Searching crystals with the rock-salt structure for a given density

Which of these 12 crystals with the rock-salt structure reaches a density of 7.8 g/cm³, within 0.3 g/cm³? We find out by running HF in VASP 6.6.1 on one candidate after another.

For each candidate we already know the mean atomic mass, shown in the table below.

```json
[
  {"candidate": "PbSe", "mean atomic mass (u)": 143.09},
  {"candidate": "HfC", "mean atomic mass (u)": 95.25},
  {"candidate": "KBr", "mean atomic mass (u)": 59.50},
  {"candidate": "InTe", "mean atomic mass (u)": 121.21},
  {"candidate": "SrO", "mean atomic mass (u)": 51.81},
  {"candidate": "CdS", "mean atomic mass (u)": 72.23},
  {"candidate": "InPd", "mean atomic mass (u)": 110.62},
  {"candidate": "MnO", "mean atomic mass (u)": 35.47},
  {"candidate": "MgO", "mean atomic mass (u)": 20.15},
  {"candidate": "CdSe", "mean atomic mass (u)": 95.69},
  {"candidate": "LiCl", "mean atomic mass (u)": 21.20},
  {"candidate": "CdO", "mean atomic mass (u)": 64.20}
]
```

For crystals with the rock-salt structure, earlier results suggest a simple rule: a higher mean atomic mass mostly means a higher density. We follow it here.

Our first calculation, for HfC, gives 12.2 g/cm³. Above the target, so we choose LiCl, whose mean atomic mass of 21.20 u is lower, and obtain 1.9 g/cm³. Going by a straight line through the last two points, a mean atomic mass of about 63.62 u should hit the target. The nearest candidate left is CdO (64.20 u), giving 8.0 g/cm³. That matches 7.8 g/cm³ within the tolerance, so this crystal is our answer.